## A prescribed lattice parameter a for MoC (P6_3/mmc) and the pressure required to reach it

The pressure at which the lattice parameter a of MoC (P6_3/mmc) attains 2.8914 Å, to within 0.0020 Å, is to be determined. For this purpose, calculations are carried out with SCAN+rVV10 using VASP. The settings open to calculation are restricted to 0, 4, 8 and 12 GPa.

At 12 GPa, the first run yields 2.8704 Å. The value obtained so far is too low. Since pressure usually shortens the lattice parameters, the next run is made at 8 GPa, which gives 2.8808 Å. If the last two runs are joined by a straight line, the target is reached at about 3.9 GPa. The nearest setting that can be used is 4 GPa, where the value is 2.8919 Å. The deviation from the target of 2.8914 Å is within the tolerance, so the search stops here, after three runs in all.